At which biaxial strain in the (0001) plane does the volume per atom of NaNO3 (R-3c) reach 12.321 Å³, within 0.010 Å³? Calculations with PBE+D3 in SIESTA 5.4.2 answer this. Runs could be performed at -3, -2, -1 and 0 % and at no other settings.

The search begins at 0 %, which gives 12.570 Å³. Here the value was too high, and stretching a crystal usually gives it more volume. The next setting chosen on that basis was −1 %, giving 12.478 Å³. Drawing a straight line through the last two results puts the target near −2.7 %, so the next run is at −3 %, the closest setting available. It gives 12.326 Å³. That result is within the tolerance, and no further runs were needed.

Listed below, in order of execution, are all the runs discussed so far.

| strain (%) | volume per atom (Å³) |
|---|---|
| 0 | 12.570 |
| −1 | 12.478 |
| −3 | 12.326 |